LuYO3 (P3m1): tuning the transverse strain through the strain along [11-20] under uniaxial stress

The question is this. At which strain along [11-20] under uniaxial stress does the transverse strain of LuYO3 (P3m1) reach -0.45 %, within 0.05 %? Calculations with PET-OMat-S in UPET will answer it. The choice of setting is limited. A run can be made at -1, -0.5, +0.5 and +1 % only.

The first setting is -1 %. It gives 0.50 %. The current value is too high. We recall that a crystal that is stretched in one direction usually shrinks across it. This points to -0.5 % as the next setting, and the calculation gives 0.24 %. On a linear estimate, the target lies at about +0.83 %. The nearest setting we can use is +1 %. There the value is -0.43 %. That value falls within the tolerance, and the search stops here.

The following table summarises the runs. The order is that in which they were carried out.

| strain (%) | transverse strain (%) |
|---|---|
| -1 | 0.50 |
| -0.5 | 0.24 |
| 1 | -0.43 |